To find the strain along [100] under uniaxial stress giving SnSiO4 (C222_1) a volume per atom of 17.68 Å³ (tolerance 0.01 Å³), a series of PBE calculations was carried out in GPAW. The settings open to calculation are limited to 0, +0.8, +1.6 and +2.4 %.

The initial calculation, at 0 %, returns 17.41 Å³. At this stage the result is too low. It is known that stretching a crystal usually gives it more volume, so the search moved to +0.8 %, which gave 17.50 Å³. A straight line through the last two runs reaches the target at about +2.40 %. The nearest available setting is +2.4 %, which gives 17.68 Å³. This lies within the tolerance, so the search ends here.

For reference, the runs are summarised here in the sequence in which they were made.

```json
[
  {"strain (%)": 0, "volume per atom (Å³)": 17.41},
  {"strain (%)": 0.8, "volume per atom (Å³)": 17.50},
  {"strain (%)": 2.4, "volume per atom (Å³)": 17.68}
]
```